At what biaxial strain in the (110) plane does the density of GeSn (zinc blende) come to 5.73 g/cm³ (within 0.01 g/cm³)? To find out, we ran r2SCAN calculations in GPAW. Only a fixed set of settings is available for runs, namely -2.25, -1.5, -0.75 and 0 %.

Starting at 0 %, we get 5.55 g/cm³. Given that stretching a crystal usually lowers its density, and with the last value too low, the search moves on to -0.75 %. That run gives 5.61 g/cm³. A straight line through the last two runs reaches the target at about -2.25 %. The nearest available setting is -2.25 %, which gives 5.73 g/cm³. That lands within the tolerance, so we are done after three runs.

For reference, this is the full list of runs, oldest first:

| strain (%) | density (g/cm³) |
|---|---|
| 0 | 5.55 |
| -0.75 | 5.61 |
| -2.25 | 5.73 |